**A crystal with a target Sommerfeld coefficient among crystals that contain rhodium**

I searched 12 crystals that contain rhodium for a Sommerfeld coefficient of 14.1 mJ/(K²·mol of atoms), with a tolerance of 0.3 mJ/(K²·mol of atoms), calculating one candidate at a time with PBEsol+DMFT in w2dynamics 1.1.5 on the bands of Quantum ESPRESSO 7.5. The crystal structures come from a prior r2SCAN relaxation. The calculations assume a paramagnet at 600 K. Here is the quasiparticle mass enhancement for each candidate, taken from earlier calculations:

```
candidate           mass enhancement
RhIrMo6 (Pm-3)                   1.1
VRh (CsCl type)                  1.9
AlRh (CsCl type)                 1.1
AuRh3 (Cu3Au type)               1.3
NbRh (P4/mmm)                    1.1
Nb6CoRh (Pm-3)                   1.2
RhSn (NiAs type)                 1.1
NbAl5Rh4 (P4/mmm)                1.1
AuRh3 (Cmmm)                     1.3
NaLuRhSb (P-43m)                 1.1
PtRh (P4/nmm)                    1.2
Pt3Rh (P4/mmm)                   1.1
```

Earlier results for crystals that contain rhodium suggest that the Sommerfeld coefficient is mostly larger when the quasiparticle mass enhancement is larger. That guided my choice.

I started with NbRh, which gives 2.1 mJ/(K²·mol of atoms).

To bring the value up, VRh is chosen for its larger quasiparticle mass enhancement (1.9). Result: 14.0 mJ/(K²·mol of atoms).

So this is the crystal I was looking for.